This entry records a search for the pressure at which AlGaNi6 (P4/mmm) attains a lattice parameter c of 7.134 Å to within 0.003 Å, using PET-OMat-S in UPET. Calculations for this entry are available only at 0, 1.5, 3 and 4.5 GPa.

Starting at 1.5 GPa, the calculation gives 7.116 Å. So far the result is too low. It is known that pressure usually shortens the lattice parameters, so 0 GPa is the natural next step, and it gives 7.136 Å. This result lies within the tolerance, and the search ends.